Dependence of the band gap of AlN (single layer) on the biaxial strain in its plane and search for a target value

The biaxial strain in its plane at which the band gap of AlN (single layer) reaches 3.033 eV, within 0.010 eV, is determined from calculations with PBE in GPAW. The set of settings for which runs are possible is limited to -1.6, -0.8, 0, +0.8 and +1.6 %.

At +0.8 %, a value of 2.814 eV is obtained. As the value is too low and one run gives no indication of the direction to take, the calculation is repeated at +1.6 %, yielding 2.733 eV. The straight line through the two latest values crosses the target at roughly -1.36 %. Accordingly, -1.6 % is chosen as the nearest available setting, and 3.028 eV is obtained. This is within the tolerance of the target, 3.033 eV, and the search was ended after three runs.